Which share of Nb replaced by Hf puts the lattice parameter a of Nb3B2 (P4/mbm) at 6.20 Å, within 0.01 Å? Calculations with r2SCAN in VASP 6.6.1 settle it. Runs are only available at 0, 16.7, 50, 83.3 and 100 %.

At 83.3 % the result is 6.41 Å. Too high, but one run can't show which way to move. A second run at 50 %: 6.35 Å.

Not far enough yet. Going further, to 16.7 %, gives 6.25 Å. Drawing a straight line through the last two results gives about 0 %. At 0 %, the closest setting, the result is 6.20 Å. This is within the tolerance, and the search is done.